**The thickness of a film with (111) faces at which CdF2 (fluorite) attains a chosen band gap**

For CdF2 (fluorite), we searched for the thickness of a film with (111) faces that brings the band gap to 3.139 eV, allowing a deviation of 0.009 eV, using PBEsol as implemented in FLEUR MaX-R8.1. All structures were taken from an earlier relaxation with r2SCAN. Runs are available at 6.2, 9.3, 12.5 and 15.6 Å and at no other settings.

At 6.2 Å, the starting point, the result is 3.219 eV. Because the first run was already at a limit of the range and came out too high, the remaining choices all fall on one side. 9.3 Å was next in line and produced 3.137 eV. This is close enough to 3.139 eV to satisfy the tolerance, and the search stops at this point.